For ZnCd2S3 (I-4m2), which biaxial strain in the (001) plane gives a strain normal to the plane of 3.82 %, within 0.40 %? I find out by running PET-OMat-S calculations in UPET. I can only run the calculations at -3, -1.5, +1.5 and +3 %, so the answer must be picked from these settings.

I start at +3 % and get −3.97 %. The current result is too low. I use the fact that a crystal that is stretched in a plane usually gets thinner across it to choose the side, and run −1.5 %. The result is 1.86 %.

Drawing a straight line through the last two results, I expect the target near −3.0 %. I run the closest available setting, −3 %, and get 3.70 %. Close enough: the search finishes here, after three runs in total.